I looked for the biaxial strain in the (111) plane that gives Li2O (antifluorite) a density of 2.021 g/cm³, allowing 0.005 g/cm³ either way. The calculations use r2SCAN in VASP. The available runs cover -1.2, 0, +1.2 and +2.4 % and nothing in between.

My first calculation is at +1.2 %. It gives 2.054 g/cm³. At this point the value was too high, and it is known that stretching a crystal usually lowers its density. Following that, I tried +2.4 %, which gave 2.018 g/cm³. That is within the tolerance, so I ended the search here after two runs.